Question: at which biaxial strain in the (100) plane does TiO2 (P4_2/mnm) reach a volume per atom of 10.536 Å³, to within 0.030 Å³? The answer comes from PBE calculations run in the unnamed plane-wave code. The available runs cover -3, -1.5, 0, +1.5 and +3 %, and nothing in between or beyond.

A first calculation at 0 % comes out at 10.651 Å³. The value so far is too high. Since stretching a crystal usually gives it more volume, the next setting to try is -3 %, which gives 10.380 Å³. Going by a straight line through the last two runs, the target should be at about -1.3 %. Running at the nearest setting, -1.5 %, gives 10.523 Å³. It is within the tolerance, so the search is done after three runs.